Finding the strain along [100] under uniaxial stress that gives Si5SnC4 (Cm) a chosen volume per atom

For Si5SnC4 (Cm), the volume per atom depends on the strain along [100] under uniaxial stress. The search seeks a volume per atom of 13.065 Å³, within 0.010 Å³. The calculations use VASP with PBEsol. The possible settings are -2, -1, 0, +1 and +2 %. Values between them were not calculated.

The search starts at -1 %. This gives 12.920 Å³. The result so far was too low. Since stretching a crystal usually gives it more volume, the next run used +1 %. It gave 13.026 Å³. A straight line through the last two runs reaches the target at about +1.7 %. The nearest available setting is +2 %. It gives 13.070 Å³. The result lies within the tolerance. No further runs were needed.